### Crystals of space group P6_3/mmc that contain carbon screened for a target density of states near the Fermi level

The task is to find, among 11 crystals of space group P6_3/mmc that contain carbon, one whose density of states near the Fermi level equals 0.23 states/eV per atom within 0.01 states/eV per atom. Calculations with LAK in VASP are done one candidate at a time.

We begin with known results. Earlier calculations provide the volume per atom of each candidate, as listed below.

```
candidate  volume per atom (Å³)
GaC                        12.9
Hf2InC                     18.1
VC                         10.8
Cr2AlC                     11.1
NbC                        13.7
V2PC                       11.2
AlC                        11.4
Nb2PC                      14.0
Ta2InC                     16.0
Ta2PC                      13.8
Nb2InC                     16.4
```

Earlier results for crystals of space group P6_3/mmc that contain carbon show a pattern. Those with a larger volume per atom mostly have a lower density of states near the Fermi level. This guides the choice of candidates. The starting candidate is Ta2PC. The value obtained is 0.29 states/eV per atom. This is too high. The next candidate should have a larger volume per atom. We take Ta2InC, with a volume per atom of 16.0 Å³. It gives 0.40 states/eV per atom. The result for Ta2InC moved away from the target, against the rule of thumb. The volume per atom is not all that counts. The search continues. Since the result lies above the target, Hf2InC comes next, with a larger volume per atom of 18.1 Å³. Its value is 0.23 states/eV per atom. This crystal meets the requirement, and the search ends.